Finding the biaxial strain in the (010) plane that gives ZrTiNi2Si4 (Pm) a target density

Here we search for the biaxial strain in the (010) plane that brings the density of ZrTiNi2Si4 (Pm) to 5.71 g/cm³ within 0.01 g/cm³, using LDA in SIESTA 5.4.2. We can only run the calculation at the following settings: 0, +1.5, +3 and +4.5 %.

The starting run at 0 % comes out at 5.81 g/cm³.

So far the result is too high. We know that stretching a crystal usually lowers its density, and this tells us which side to move to. The next setting is +1.5 %, and it gives 5.71 g/cm³.

That is within the tolerance, and the search ends here.